We search 13 crystals that contain barium for a formation energy of −1.910 eV/atom, allowing a deviation of 0.100 eV/atom. The calculations, one candidate at a time, use MACE-MPA-0 in MACE. Earlier calculations already give the volume per atom for each candidate, as listed in the following table.

```json
[
  {"candidate": "BaSrGe2O6", "structure": "Fm-3m", "volume per atom (Å³)": 12.04},
  {"candidate": "BaSrHf2O6", "structure": "Fm-3m", "volume per atom (Å³)": 14.54},
  {"candidate": "BaRuO3", "structure": "cubic perovskite", "volume per atom (Å³)": 13.42},
  {"candidate": "BaCu2PbTe4", "structure": "Imma", "volume per atom (Å³)": 31.06},
  {"candidate": "BaLi2S2", "structure": "P-3m1", "volume per atom (Å³)": 23.21},
  {"candidate": "BaHf3O6", "structure": "P4/mmm", "volume per atom (Å³)": 14.29},
  {"candidate": "Ba3Zr2Te7", "structure": "I4/mmm", "volume per atom (Å³)": 37.46},
  {"candidate": "BaHfTiSnO6", "structure": "F-43m", "volume per atom (Å³)": 13.62},
  {"candidate": "Ba5Si3", "structure": "I4/mcm", "volume per atom (Å³)": 37.01},
  {"candidate": "Ba2Zn3PbO6", "structure": "C2", "volume per atom (Å³)": 17.17},
  {"candidate": "BaZr2SnO6", "structure": "Cmcm", "volume per atom (Å³)": 15.36},
  {"candidate": "BaSrCuO3", "structure": "Pmmm", "volume per atom (Å³)": 16.33},
  {"candidate": "Ba3Ta2O8", "structure": "R-3m", "volume per atom (Å³)": 18.42}
]
```

Among crystals that contain barium, earlier results show that the formation energy is mostly higher when the volume per atom is larger, which gives us a sensible order in which to test the candidates. We start with Ba3Zr2Te7, whose formation energy comes out as −1.260 eV/atom. The result lies above the target. Following the rule of thumb, we pick a crystal whose volume per atom is smaller, namely BaCu2PbTe4 (31.06 Å³), and obtain −0.558 eV/atom. Against our expectation, the result for BaCu2PbTe4 moved away from the target, a reminder that the volume per atom is only a rough guide. The search continues. Because the value is above the target, we look for a smaller volume per atom and take Ba2Zn3PbO6 (17.17 Å³). Its result is −1.851 eV/atom. With this result the search is over, because this crystal is the one being sought.